Sought is the pressure that brings the maximum zone-centre phonon frequency without LO shift of ScAlN2 (P4/mmm) to 641.00 cm⁻¹, to within 2.00 cm⁻¹, as calculated with PBE in VASP 6.6.1. Only the following settings are available: 0, 3, 6 and 9 GPa.

The first run, at 0 GPa, gives 616.01 cm⁻¹. Result of the first run: too low, at an extreme setting. That leaves the settings on one side only. Next: 3 GPa, which gives 628.80 cm⁻¹. The straight line through the last two points meets the target near 5.9 GPa. Next, then, is 6 GPa, with 641.18 cm⁻¹. Since this lies within the tolerance of the target value, no further runs are needed.